This part asks at which biaxial strain in the (11-20) plane the mean nearest-neighbour distance of SrCe2PbO6 (R3) comes to 2.264 Å, with a tolerance of 0.002 Å. To answer this, calculations were run with PBEsol in VASP. Calculations can only be carried out at the following settings: -3, -2, -1 and 0 %.

The value at 0 %, the first setting tried, is 2.287 Å.

Because stretching a crystal usually moves its atoms apart, and the value at this point is too high, it makes sense to move to -1 %. This run gave 2.278 Å.

From the last two runs, a straight line would reach the target near -2.6 %. Since the nearest available setting is -3 %, the next run uses it and gives 2.260 Å.

The results at -3 % and -1 % are on either side of the target. The next run is therefore at -2 %, between them, and gives 2.270 Å.

The search ends without a match. The results for -3 % and -2 % bracket the target of 2.264 Å, but both are outside the tolerance, and there is no setting between them. The nearest result is 2.260 Å, from -3 %. Drawing a straight line between the two results gives an estimate of about -2.6 % for the target.